At what thickness of a film with (001) faces does the band gap of SiO2 (P4_12_12) reach 3.596 eV, within 0.006 eV? Calculations with LDA in GPAW were used to find out. Structures were relaxed with PBE first, and the properties were then calculated on those fixed structures with a different method. Calculations are available only at the following settings: 7.1, 8.9, 10.7 and 12.4 Å.

The search begins at 8.9 Å, which gives 3.520 eV. The value is below the target. With only one point the direction is not yet known, so we tried 7.1 Å next and got 3.475 eV. The last step went the wrong way, so the next run is at 10.7 Å, on the other side. It gives 3.580 eV. That moved toward the target without reaching it. Going further, to 12.4 Å, gives 3.598 eV. That is close enough to the target of 3.596 eV, and the search ends.

All runs mentioned so far are collected in the following table, in the order they were carried out.

```
thickness (Å)  band gap (eV)
8.9                    3.520
7.1                    3.475
10.7                   3.580
12.4                   3.598
```